This section searches 11 crystals of space group P-42m for one with a minimum optical phonon frequency of 46.1 cm⁻¹, to within 7.0 cm⁻¹. Candidates are calculated one at a time with PBEsol in VASP 6.6.1.

For each candidate, the bulk modulus is already known from earlier calculations. These values are listed below.

| candidate | bulk modulus (GPa) |
|---|---|
| Al4Bi2SbAs | 52 |
| Ga4SbAs2P | 67 |
| Hg4TeSe2S | 50 |
| Al4SbAsN2 | 101 |
| ScAlB2N4 | 236 |
| ScGaB2N4 | 235 |
| Ga4SbAsP2 | 71 |
| Al4SbAsP2 | 73 |
| In4SbAsP2 | 56 |
| Zr3HfO8 | 195 |
| AlGaB2As4 | 96 |

The choice was guided by a trend seen in earlier results for crystals of space group P-42m, namely that a higher bulk modulus mostly comes with a higher minimum optical phonon frequency. The search begins with ScGaB2N4, for which the calculation gives 206.2 cm⁻¹. Since the result lies above the target, the next candidate should have a lower bulk modulus. This is Ga4SbAsP2, with 71 GPa, and its calculation gives 69.9 cm⁻¹. The value exceeds the target, and the search therefore moves to a lower bulk modulus. For Al4Bi2SbAs, with a bulk modulus of 52 GPa, the result is 42.4 cm⁻¹. Since this lies within the tolerance, the crystal in question is the one sought, and the search stops after three runs.